This section searches 13 films with (110) faces that contain sulfur for one with a minimum direct gap of 1.37 eV, within 0.08 eV, calculating one candidate at a time with PBEsol in GPAW 26.7.0. Listed below is the mean nearest-neighbour distance for each candidate, as found in earlier calculations.

| candidate | crystal structure | film | mean nearest-neighbour distance (Å) |
|---|---|---|---|
| Cd3SeS2(110) | Cmc2_1 | 6.3 Å | 2.4866 |
| HgS(110) | zinc blende | 16.6 Å | 2.5061 |
| SnS(110) | rock salt | 8.1 Å | 2.6330 |
| GeSnSeS(110) | Pmc2_1 | 14.6 Å | 2.4960 |
| ZnS(110) | zinc blende | 9.5 Å | 2.2778 |
| CaSO4(110) | F-43m | 6.0 Å | 1.6053 |
| ZnCu2GeSe2S2(110) | Pmn2_1 | 10.0 Å | 2.2670 |
| KInS2(110) | I-42d | 10.1 Å | 2.5808 |
| PbSnS2(110) | P4/mmm | 11.8 Å | 2.6283 |
| CaYAsS(110) | P4/mmm | 11.4 Å | 2.8158 |
| BaS(110) | rock salt | 11.4 Å | 3.0736 |
| LaSO(110) | Cmce | 8.0 Å | 2.1963 |
| GaCuS2(110) | I-42d | 9.4 Å | 2.2492 |

Guiding the choice is a trend seen in earlier results for films with (110) faces that contain sulfur: a larger mean nearest-neighbour distance mostly goes with a smaller minimum direct gap.

1. The first candidate is ZnCu2GeSe2S2(110), with a minimum direct gap of 1.00 eV.
2. The next candidate, LaSO(110), has a smaller mean nearest-neighbour distance (2.1963 Å), as the last result was too low. It gives 2.03 eV.
3. Too high. Moving to a larger mean nearest-neighbour distance, the next choice is GaCuS2(110) (2.2492 Å), which yields 1.34 eV.

Since the result falls within the tolerance of the target, this crystal is the answer and the search ends.